Target: a linear thermal expansion coefficient at 300 K of 6 ×10⁻⁶/K, with a tolerance of 1 ×10⁻⁶/K. Candidates: 13 crystals of the WC type. Each is calculated in turn with PBEsol in VASP.

We start from the Debye temperature of each candidate, known from earlier calculations:

| candidate | elastic Debye temperature (K) |
|---|---|
| LiIr | 326.2 |
| AlAg | 302.6 |
| TaN | 614.3 |
| YTe | 267.1 |
| VN | 1065.7 |
| MgPt | 257.2 |
| NbAs | 465.1 |
| ZrTe | 329.0 |
| CuPt | 319.6 |
| HfS | 405.2 |
| CuIr | 344.3 |
| NbN | 784.5 |
| AlCu | 429.1 |

The choice is guided by earlier results for crystals of the WC type, where a higher Debye temperature mostly went along with a smaller linear thermal expansion coefficient at 300 K.

First up is YTe, which gives 11 ×10⁻⁶/K. That result is too high, so a crystal with a higher Debye temperature comes next: NbAs, whose Debye temperature is 465.1 K. It gives 6 ×10⁻⁶/K. This is the crystal we were looking for, so the search ends here.